# Finding the biaxial strain in the (001) plane that gives Bi5SbTe5Se4 (Cm) the required density

This search finds the biaxial strain in the (001) plane that brings the density of Bi5SbTe5Se4 (Cm) to 7.581 g/cm³, with a tolerance of 0.010 g/cm³. All runs were done with SevenNet-l3i5+D3(BJ) in SevenNet. For this question, the choice is limited to -2.4, -1.2, 0, +1.2 and +2.4 %, since those are the only settings at which runs are possible.

We start at 0 %. This gives 7.598 g/cm³. The current value is too high, and stretching a crystal usually lowers its density. This points to +2.4 % as the next setting. The run gives 7.510 g/cm³.

The target is bracketed by 0 % and +2.4 %. A run at +1.2 %, in between, gives 7.549 g/cm³. Neither 0 % nor +1.2 % gives a result within the tolerance, although the target of 7.581 g/cm³ falls between them and no setting lies in between. The nearer one is 0 %, with 7.598 g/cm³. Linear interpolation suggests the target would be reached at about +0.4 %.

The table below lists all runs described above, in the order in which they were made.

```
strain (%)  density (g/cm³)
0                     7.598
2.4                   7.510
1.2                   7.549
```